**Matching a target estimated Vickers hardness within a set of crystals of space group P-43m that contain phosphorus**

Among 13 crystals of space group P-43m that contain phosphorus, one with an estimated Vickers hardness of 5.86 GPa ± 0.40 GPa is sought. Each candidate is calculated in turn, using MACE-MPA-0 in MACE 0.3.16.

Previously calculated volumes per atom of the candidates are as follows.

| candidate | volume per atom (Å³) |
|---|---|
| GaIn3P4 | 25.2 |
| B4PN3 | 7.6 |
| Ga3InP4 | 22.4 |
| In4SbP3 | 28.9 |
| Al4As3P | 22.6 |
| Al4Sb3P | 27.2 |
| B4As3P | 13.3 |
| Al4AsP3 | 21.3 |
| In4As3P | 28.9 |
| InB3P4 | 14.8 |
| Ga4AsP3 | 21.5 |
| GaB3P4 | 13.5 |
| AlB3P4 | 13.3 |

Among crystals of space group P-43m that contain phosphorus, a larger volume per atom mostly goes with a lower estimated Vickers hardness, according to earlier results. The search uses this.

Starting with In4SbP3, the calculation gives 3.51 GPa. That is too low. Next comes a crystal with a smaller volume per atom: GaIn3P4, at 25.2 Å³. It gives 4.73 GPa. Linear estimate: target at volume per atom ≈ 21.8 Å³. The closest remaining candidate, Ga4AsP3 at 21.5 Å³, gives 6.43 GPa. The last two results, joined by a straight line, place the target near a volume per atom of 22.7 Å³. Al4As3P, with 22.6 Å³, is closest of those left. Result: 5.79 GPa. This crystal matches the target of 5.86 GPa. The search ends after four runs.